### The share of Ga replaced by Zn that gives AlGa3PN3 (Cm) a chosen lattice parameter b

This search looks for the share of Ga replaced by Zn that brings the lattice parameter b of AlGa3PN3 (Cm) to 3.2758 Å. A deviation of up to 0.0070 Å is accepted. All runs use PBEsol in the unnamed plane-wave code. The set of possible settings was limited to 0, 5.56, 8.33 and 16.67 %.

The starting point is 16.67 %. It gives 3.1802 Å. Since the first setting lies at one end of the range, a result that is too low leaves only one side open. The search moves to 5.56 %. This run gives 3.2728 Å. This value meets the target of 3.2758 Å within the tolerance. The search is complete.